Which of the films with (11-20) faces has the required ionisation energy

We searched 11 films with (11-20) faces for an ionisation energy of 5.31 eV (tolerance 0.10 eV), calculating one candidate after another with r2SCAN in VASP. Before the calculations, the structures were relaxed using PBEsol. The band gap of each candidate is already known from earlier calculations:

```
candidate          crystal structure                    film  band gap (eV)
Si3Sn(11-20)                     R3m         8.1 Å, H-capped           1.38
Al4SbAs2P(11-20)                 R3m                   6.1 Å           0.25
La2MgHfSO5(11-20)                  –  11 Å, S at the surface           3.52
InAlN2(11-20)                      –  8 Å, In at the surface           1.40
AlGaO3(11-20)                    R3c                   9.8 Å           2.85
MoSi3C4(11-20)                  P3m1                   6.2 Å           0.19
Al2BiAs(11-20)                   R3m                   4.2 Å           1.77
Si2GeC(11-20)                   P3m1                   3.4 Å           0.74
MgCdSeS(11-20)                     –  8 Å, Se at the surface           2.55
K4ZnAs2(11-20)                  R-3m                  11.4 Å           0.86
GeSn2Te2S(11-20)                P3m1                   4.2 Å           1.19
```

Among earlier results for films with (11-20) faces, those with a larger band gap mostly have a higher ionisation energy, which guides the choice here.

We began with MoSi3C4(11-20), which gives 4.69 eV. Since the value falls short, we chose K4ZnAs2(11-20), with a larger band gap of 0.86 eV, and obtained 2.86 eV. The rule of thumb fails for K4ZnAs2(11-20), whose result moved away from the target. Clearly the band gap is not the whole story, and the search continues. Since the value falls short, we chose AlGaO3(11-20), with a larger band gap of 2.85 eV, and obtained 7.39 eV. A linear estimate from the last two points suggests a band gap near 1.94 eV. The closest remaining candidate is Al2BiAs(11-20), at 1.77 eV, giving 5.28 eV. So this is the one, and the search is complete after four runs.